Screening of crystals of space group R3 for a target band gap

We searched 9 crystals of space group R3 for a crystal whose band gap equals 2.444 eV to within 0.080 eV, calculating one candidate at a time with PBE0@PBE in GPAW. Before the properties were calculated, each structure had been relaxed at the r2SCAN level. The table below lists the mean atomic mass, known in advance for each candidate.

\begin{tabular}{lr}
\hline
candidate & mean atomic mass (u) \\
\hline
Y2GaInO6 & 45.8 \\
KNaNb2O6 & 34.4 \\
Al2GaInO6 & 33.5 \\
CsCdAs3O6 & 51.5 \\
NaNb2AgO6 & 41.3 \\
Ag6SbPS6 & 70.9 \\
MgHfCdGeO6 & 48.4 \\
CsZnAs3O6 & 47.2 \\
CsHgAs3O6 & 59.5 \\
\hline
\end{tabular}

Among crystals of space group R3, earlier results showed that the band gap was mostly smaller where the mean atomic mass was higher, and candidates were chosen accordingly.

The first candidate was Al2GaInO6, for which the band gap came out as 5.707 eV.

The result was too high, so a crystal with a higher mean atomic mass was chosen next: Ag6SbPS6, with a mean atomic mass of 70.9 u. It gave 2.487 eV.

This value agreed with the target of 2.444 eV within the tolerance, and the crystal was taken as the one sought.